One candidate at a time, calculations with LAK in VASP determine the density until one of 9 crystals that contain chlorine gives 3.78 g/cm³ within 0.05 g/cm³.

For every candidate, the mean atomic mass is already known and appears in the table.

| candidate | structure | mean atomic mass (u) |
|---|---|---|
| SnPbBiSbCl2O4 | Cm | 79.15 |
| KCdCl3 | cubic perovskite | 51.57 |
| LiCdCl3 | cubic perovskite | 45.14 |
| KHgCl3 | cubic perovskite | 69.21 |
| Rb2PdCl4 | P4/mmm | 59.88 |
| NaCdCl3 | cubic perovskite | 48.35 |
| CdCl2 | Pnnm | 61.10 |
| RbCl | rock salt | 60.46 |
| K5PS4Cl2 | Amm2 | 35.47 |

For crystals that contain chlorine, earlier results link a higher mean atomic mass to a higher density in most cases. The choice of the next candidate follows this trend. The search starts with LiCdCl3, whose density comes out at 2.65 g/cm³. Since the value lies below the target, the search picks Rb2PdCl4, whose mean atomic mass of 59.88 u is higher. It gives 3.09 g/cm³. That is too low, so the next candidate has a higher mean atomic mass: KHgCl3, with a mean atomic mass of 69.21 u. It gives 3.80 g/cm³. The result for KHgCl3, 3.80 g/cm³, matches the target of 3.78 g/cm³, and the search stops after three runs.